The search concerns 9 crystals that contain cadmium, and the goal is a band gap of 1.454 eV, within 0.060 eV. With SCAN in VASP 6.6.1, the candidates are calculated one at a time. Earlier calculations give the formation energy of each candidate, as listed in the following table.

\begin{tabular}{lrr}
\hline
candidate & structure & formation energy (eV/atom) \\
\hline
MgCd7Si4 & P-43m & 0.175 \\
Mg7CdSi4 & P-43m & -0.148 \\
Cd3SeS2 & I-4m2 & -0.742 \\
SrHf2CdO6 & Fm-3m & -3.142 \\
CdCu5 & P6/mmm & 0.082 \\
CsLuCdSe3 & Cmcm & -1.498 \\
CdSe & zinc blende & -0.694 \\
Mg2CdAg & Heusler & -0.229 \\
Mg2CdAu & Heusler & -0.491 \\
\hline
\end{tabular}

Within crystals that contain cadmium, earlier results show the band gap mostly falling as the formation energy rises, so that a higher formation energy points to a smaller band gap. This guides the selection.

1. The first candidate is Mg2CdAu, whose band gap comes out at 0.000 eV.
2. Since the value falls short of the target, the search moves to CsLuCdSe3, whose formation energy of -1.498 eV/atom is lower. Its result is 2.620 eV.
3. A straight line through the last two results puts the target at a formation energy of about -1.050 eV/atom. Of the crystals left, Cd3SeS2 comes nearest, at -0.742 eV/atom, and gives 1.235 eV.

No further candidate remains whose formation energy lies between -1.498 eV/atom and -0.742 eV/atom, the range in which the results so far and the rule of the search locate a crystal with 1.454 eV. The best approach to it was made by Cd3SeS2, at 1.235 eV, and the search is concluded.